Target: a film height of 3.20 Å for SnSe2 (single layer), within 0.01 Å, set by biaxial strain in its plane. Runs use PBE in SIESTA 5.4.2. Settings other than -1.2, 0, +1.2 and +2.4 % are not available.

At 0 %, the first result is 3.23 Å. Since the result is too high and the direction is not yet known, a second run at +2.4 % follows, giving 3.17 Å. A straight line through the last two runs reaches the target at about +1.2 %. The nearest available setting, +1.2 %, gives 3.20 Å. This meets the target within the tolerance, and no further runs are needed.